The aim of this numerical experiment is to find the shear strain between [11-20] and [1-100] at which the minimum direct gap of KNbO3 (R3m) reaches 3.34 eV, within 0.01 eV, using r2SCAN+D3(BJ)-ATM calculations in the unnamed code. The setup permits computations at 0, +1.5, +3 and +4.5 %, and no further settings are included in the series.

The search opens with a run at 0 %, which gives 3.60 eV. With the first run placed at the outermost setting and its result above the target, every remaining candidate lies on one side. The next step is +3 %, and it gives 3.45 eV. The linear estimate from the last two runs places the target at roughly +5.2 %, so the next run is made at +4.5 %, the nearest setting available. It gives 3.34 eV. The target of 3.34 eV is thus met within the tolerance, which concludes the search.